Among 13 crystals that contain germanium, we look for one with an effective hole mass of 0.95 mₑ, within 0.07 mₑ. The effective hole mass is calculated for one candidate at a time with LDA in SIESTA 5.4.2.

Earlier calculations already provide the minimum direct gap of each candidate, as listed below.

```json
[
  {"candidate": "LiGeBSe4 (I-4)", "minimum direct gap (eV)": 2.004},
  {"candidate": "ScGeBiTe4 (R3m)", "minimum direct gap (eV)": 0.693},
  {"candidate": "TiNiGe (half-Heusler)", "minimum direct gap (eV)": 1.415},
  {"candidate": "MgGeO3 (C2/c)", "minimum direct gap (eV)": 2.674},
  {"candidate": "Ti4PdPt3Ge4 (P-43m)", "minimum direct gap (eV)": 0.857},
  {"candidate": "HfSiGe2O8 (Pmmm)", "minimum direct gap (eV)": 1.533},
  {"candidate": "Si7Ge (P-4m2)", "minimum direct gap (eV)": 0.569},
  {"candidate": "MgGeO3 (R-3)", "minimum direct gap (eV)": 3.962},
  {"candidate": "GeTe (R3m)", "minimum direct gap (eV)": 0.547},
  {"candidate": "GeSnBi4Te8 (C2/m)", "minimum direct gap (eV)": 0.319},
  {"candidate": "Y2Ge2O5 (P-3m1)", "minimum direct gap (eV)": 0.815},
  {"candidate": "Si6Ge (R3m)", "minimum direct gap (eV)": 1.250},
  {"candidate": "Zn4SiGeO8 (I-4)", "minimum direct gap (eV)": 2.593}
]
```

Among crystals that contain germanium, a larger minimum direct gap has mostly gone together with a larger effective hole mass in earlier results, and the search makes use of this. The calculation for Zn4SiGeO8, the first candidate, gives 3.59 mₑ. The result is above the target. Turning to a crystal with a smaller minimum direct gap, we pick GeSnBi4Te8 (0.319 eV) and get 0.05 mₑ. A linear estimate from the two latest results suggests a minimum direct gap of roughly 0.897 eV. Among those not yet tried, Ti4PdPt3Ge4 is nearest, with 0.857 eV. Its result is 0.69 mₑ. Following a straight line through the latest pair of results gives a minimum direct gap of about 1.076 eV. At 1.250 eV, Si6Ge is the closest candidate left, and it gives 0.20 mₑ. With Si6Ge, the value went the wrong way despite the rule of thumb. Clearly the minimum direct gap is not the only factor, and the search continues. To bring the value up toward the target, we take LiGeBSe4, with a larger minimum direct gap of 2.004 eV. Its result is 1.01 mₑ. This is close enough to the target of 0.95 mₑ, so this crystal is the one the search was looking for, found after five runs.